Finding the biaxial strain in the (0001) plane that gives ZnS (P6_3mc) a chosen density

The target is a density of 4.07 g/cm³ for ZnS (P6_3mc), within 0.01 g/cm³, and the variable to adjust is the biaxial strain in the (0001) plane. Each run was a calculation with CHGNet 0.3.0+D3(BJ) in the chgnet package. Only a fixed set of settings was available for the calculations, namely -1.5, 0, +1.5 and +3 %, so the answer has to be one of these.

Starting at 0 % gives a value of 4.14 g/cm³. It is known that stretching a crystal usually lowers its density. As the result up to this point was too high, this pointed towards +3 %, which gave 4.01 g/cm³.

A linear estimate from the last two runs puts the target at roughly +1.6 %, so the next run was at +1.5 %, the closest setting available. It gives 4.07 g/cm³. This is within the tolerance, so the search ended here.